### Finding the biaxial strain in the (0001) plane at which ScGaN2 (P3m1) reaches a target in-plane stress

Using PBEsol in VASP 6.6.1, we search for the biaxial strain in the (0001) plane at which the in-plane stress of ScGaN2 (P3m1) equals -4.08 GPa within 0.50 GPa. The settings you can choose from are -2, -1, +1 and +2 %, and nothing in between can be run.

At +2 %, the first calculation gives 4.06 GPa. The current value is too high. We know that more stretching needs more tensile stress. That points to +1 % as the next setting, and it gives 2.18 GPa. A linear estimate based on the last two runs points to about -2.3 %. We take the nearest available setting, -2 %, which gives -5.20 GPa. We know the target lies between the results at -2 % and +1 %. So we calculate at -1 %, between these two, and obtain -2.47 GPa. The target of -4.08 GPa sits between the results for -2 % and -1 %, but no setting lies between these two, and neither result is within the tolerance. The closest is -2 %, with -5.20 GPa. A straight line through both results hits the target at about -1.6 %.

For reference, the following table collects every run from this section in the order they were done.

\begin{tabular}{lr}
\hline
strain (\%) & in-plane stress (GPa) \\
\hline
2 & 4.06 \\
1 & 2.18 \\
-2 & -5.20 \\
-1 & -2.47 \\
\hline
\end{tabular}